At which pressure does the lattice parameter a of MoSi2 (I4/mmm) reach 3.1611 Å, within 0.0040 Å? This is answered with PET-OMAD-S calculations in UPET. Only the following settings can be run: 0, 5, 10 and 15 GPa.

A first calculation at 10 GPa gives 3.1383 Å. So far the result is too low. From physics we know that pressure usually shortens the lattice parameters. Following that, the next run is at 5 GPa, which gives 3.1627 Å. The result falls within the tolerance. No further runs are needed.